PBEsol calculations in the unnamed code are used to find the share of Ni replaced by Pt that gives NiSi (Pnma) a mean nearest-neighbour distance of 2.2627 Å. A result within 0.0080 Å counts as a match. No setting other than 0, 25, 50, 75 and 100 % is open for a run.

The first run, at 25 %, gives 2.2985 Å. This is too high. One run does not show which way to go, so a second run is made at 0 %. It gives 2.2646 Å. That is within the allowed distance from 2.2627 Å. The search is complete.